Which of 10 crystals of four elements has a net spin moment per atom of 0.276 μB, within 0.010 μB? We calculate the net spin moment per atom for one candidate at a time, with PBE in ABINIT.

Here is the density of states near the Fermi level of each candidate, as known from earlier calculations.

| candidate | DOS within 0.2 eV of the Fermi level (states/eV per atom) |
|---|---|
| AlCoNiIr (F-43m) | 0.8 |
| Sr2TiVO6 (P4/mmm) | 0.2 |
| TaFePb2S6 (Fm-3m) | 0.6 |
| Sr2HfRuO6 (I4/m) | 0.3 |
| NaNb2FeO6 (P4/mmm) | 0.6 |
| Li2TaOsO6 (R3) | 0.3 |
| TaFePb2Se6 (Fm-3m) | 0.7 |
| Sr2RuSnO6 (I4/m) | 0.4 |
| AlCoCuIr (F-43m) | 1.0 |
| Rb4CoAuC4 (P-3m1) | 0.5 |

We draw on earlier results for crystals of four elements. In these, a higher density of states near the Fermi level mostly means a larger net spin moment per atom. That steers the choice.

The first candidate is Sr2HfRuO6. Its net spin moment per atom comes out as 0.200 μB. The value falls short. We choose Sr2RuSnO6, whose density of states near the Fermi level of 0.4 states/eV per atom is higher. The calculation yields 0.200 μB. Too low. Rb4CoAuC4 has a higher density of states near the Fermi level, 0.5 states/eV per atom. Its result is 0.031 μB. Here the guide does not hold. Rb4CoAuC4 moves away from the target, so the density of states near the Fermi level is not the whole story. We go on. We need a higher value, so we move to a higher density of states near the Fermi level. AlCoCuIr has 1.0 states/eV per atom and gives 0.278 μB. This is within the tolerance of the target, and the search stops after four runs.